This search aimed to find, among 14 crystals of four elements, one whose maximum zone-centre phonon frequency without LO shift came within 30 cm⁻¹ of 762 cm⁻¹. Each candidate was calculated in turn with MACE-MPA-0+D3(BJ) using MACE. The table below lists the bulk modulus of the candidates, as obtained in earlier calculations.

```
candidate     structure  bulk modulus (GPa)
Cd3Hg2SeS4          R3m               53.92
Lu2GaInO6         P-3m1              151.21
La2TaNbO8            P2              138.86
Ba2TaGaN4          P4mm              111.54
BaHfAl2O6        P4/mmm              186.45
Ba2YBiO6         P4/mmm              112.38
HfTiAl4O10         Amm2              181.05
Zn2Be3Cd2Se7        R3m               64.59
GaTlSeS            P3m1               29.46
ZnCdHg2Te4         Pmm2               42.36
ScSb3Te5S           R3m               36.01
YSc2Al2N5           R3m              210.73
Ba3ZrHf2O9         Cmmm              162.17
Sr2HfGeO6         Fm-3m              173.63
```

Among crystals of four elements, earlier results had shown that a higher bulk modulus was mostly accompanied by a higher maximum zone-centre phonon frequency without LO shift. I used this to choose the next candidate.

The calculation for Sr2HfGeO6, the first candidate, gave 804 cm⁻¹.

The result was too high. A candidate with a lower bulk modulus was therefore chosen, Ba3ZrHf2O9 at 162.17 GPa, and it gave 760 cm⁻¹.

This crystal therefore matched the target of 762 cm⁻¹, and the search was complete after two runs.